# A target effective hole mass among crystals that contain tellurium

We search 12 crystals that contain tellurium for an effective hole mass of 0.410 mₑ. The tolerance is 0.010 mₑ. Candidates are calculated one at a time with LDA in VASP 6.6.1. The geometries come from an earlier relaxation with r2SCAN.

Previous calculations already give one property for each candidate. That property is the minimum direct gap. The table shows it.

```json
[
  {"candidate": "YCuTe2 (I-42d)", "minimum direct gap (eV)": 1.274},
  {"candidate": "Cd8Te7Se (Pmm2)", "minimum direct gap (eV)": 0.330},
  {"candidate": "Zn8Te7Se (Pmm2)", "minimum direct gap (eV)": 0.836},
  {"candidate": "Zn5TeSe3S (Imm2)", "minimum direct gap (eV)": 0.870},
  {"candidate": "Cd5Te4Se (I-4m2)", "minimum direct gap (eV)": 0.347},
  {"candidate": "ZnCd2Te2Se (Imm2)", "minimum direct gap (eV)": 0.350},
  {"candidate": "Zn2AlAgTe4 (I-42m)", "minimum direct gap (eV)": 0.901},
  {"candidate": "Zn2AlAuTe4 (I-42m)", "minimum direct gap (eV)": 0.583},
  {"candidate": "Zn4Te2SeS (P3m1)", "minimum direct gap (eV)": 0.307},
  {"candidate": "MgZn2Te2Se (Cm)", "minimum direct gap (eV)": 0.795},
  {"candidate": "NaLiY2Te4 (Cm)", "minimum direct gap (eV)": 0.968},
  {"candidate": "BeCd4Te3Se2 (Cm)", "minimum direct gap (eV)": 0.434}
]
```

Among crystals that contain tellurium, a larger minimum direct gap mostly goes with a larger effective hole mass. Earlier results show this. It guides which candidate to try next.

1. The search begins with MgZn2Te2Se, which gives 0.272 mₑ.
2. We are below the target. We pick a crystal with a larger minimum direct gap. That is NaLiY2Te4, with 0.968 eV, and it gives 0.286 mₑ.
3. The result is too low. YCuTe2 has a larger minimum direct gap, namely 1.274 eV. It comes out at 1.680 mₑ.

The search ends here without a match. From the results so far and the rule that guided the search, the wanted crystal should have a minimum direct gap between 0.968 eV and 1.274 eV. None of the untried candidates has a minimum direct gap in that range. The closest result was that of NaLiY2Te4, at 0.286 mₑ.